**Finding a crystal with a target linear thermal expansion coefficient at 300 K among crystals that contain antimony**

Among 10 crystals that contain antimony, which has a linear thermal expansion coefficient at 300 K of 10.59 ×10⁻⁶/K, within 0.40 ×10⁻⁶/K? To find out, we calculated the linear thermal expansion coefficient at 300 K of one candidate at a time with PBEsol in VASP.

The following table lists the formation energy of each candidate, taken from earlier calculations.

| candidate | structure | formation energy (eV/atom) |
|---|---|---|
| Al3Sb2P | P3m1 | -0.1922 |
| BaLiSb | P6_3/mmc | -0.9682 |
| Ga2InSbAs2 | I-4m2 | -0.1867 |
| Mg4Cu4SnSb3 | P-43m | -0.2679 |
| GaInSb2 | P3m1 | -0.0641 |
| YNiSb | half-Heusler | -0.9519 |
| PtSb | NiAs type | -0.4231 |
| Mg4AgPd3Sb4 | P-43m | -0.5444 |
| Ba2SbCl | R-3m | -1.6310 |
| In4SbN3 | P-43m | 0.2820 |

In earlier results for crystals that contain antimony, the formation energy and the linear thermal expansion coefficient at 300 K mostly move in opposite directions, so that a higher formation energy goes with a smaller linear thermal expansion coefficient at 300 K. We use this to pick candidates. We started with GaInSb2, which gives 5.26 ×10⁻⁶/K. Since the result is too low, we moved to a lower formation energy and calculated Mg4AgPd3Sb4 (-0.5444 eV/atom), obtaining 13.39 ×10⁻⁶/K. A straight line through the last two results puts the target at a formation energy of about -0.3790 eV/atom. Of the candidates left, PtSb comes nearest (-0.4231 eV/atom), and it gives 10.40 ×10⁻⁶/K. This crystal satisfies the target of 10.59 ×10⁻⁶/K, which ends the search.